This brief records a search for the share of Zr replaced by Ti that brings the band gap of ZrO2 (P4_2/nmc) to 3.34 eV, to within 0.08 eV, using PBEsol as implemented in VASP. The runs were restricted to 0, 25, 50, 75 and 100 %, and no other settings can be evaluated.

A first calculation is made at 0 %, with the result 3.98 eV.
An extreme setting was used for the first run, and the resulting value exceeded the target. The remaining settings all lie on one side of it. Of these, 25 % came next and gave 3.38 eV.
With this result inside the tolerance, the search stops.